This section determines the share of Ge replaced by Si at which the mean nearest-neighbour distance of Ge3N4 (Fd-3m) reaches 1.8652 Å, within 0.0060 Å, using MACE-MPA-0 calculations in MACE. Runs can be carried out at 0, 33.3, 66.7, 83.3 and 100 %, and at no other setting.

The search begins at 100 %, where the result is 1.8225 Å. The value from the first run, made at the end of the available range, is too low. The search accordingly moves to the settings that remain on one side, beginning with 66.7 %, which gives 1.8342 Å. The direction was correct but the change too small. A run further on, at 33.3 %, yields 1.8630 Å. The target of 1.8652 Å is thereby met within the tolerance, and the search ends after three runs.